Which of these 11 crystals with the cubic perovskite structure has a mean nearest-neighbour distance of 2.77 Å, give or take 0.04 Å? We go through them one by one, computing the mean nearest-neighbour distance with revTPSS in VASP 6.6.1.

The table below gives the mean atomic mass, which we already have for each candidate.

<table>
<tr><th>candidate</th><th>mean atomic mass (u)</th></tr>
<tr><td>KTaO3</td><td>53.61</td></tr>
<tr><td>SrTiO3</td><td>36.70</td></tr>
<tr><td>BaTaO3</td><td>73.26</td></tr>
<tr><td>CsCaBr3</td><td>82.54</td></tr>
<tr><td>KTaSe3</td><td>91.39</td></tr>
<tr><td>TiBiO3</td><td>60.97</td></tr>
<tr><td>SrSnO3</td><td>50.87</td></tr>
<tr><td>SnPbO3</td><td>74.78</td></tr>
<tr><td>AlInO3</td><td>37.96</td></tr>
<tr><td>BaNbO3</td><td>55.65</td></tr>
<tr><td>CsPbBr3</td><td>115.96</td></tr>
</table>

What guides the choice is a trend in earlier results for crystals with the cubic perovskite structure: where the mean atomic mass is higher, the mean nearest-neighbour distance is mostly larger too.

1. We start with BaTaO3, and its mean nearest-neighbour distance comes out as 2.22 Å.
2. The value is too low. The next choice is therefore CsPbBr3, which has a higher mean atomic mass of 115.96 u, and its result is 3.22 Å.
3. Following a straight line through the last two results lands at a mean atomic mass near 96.74 u. KTaSe3, at 91.39 u, is the nearest remaining match, and it gives 2.75 Å.

So the search stops here, since this crystal is the one we were after, found after three runs.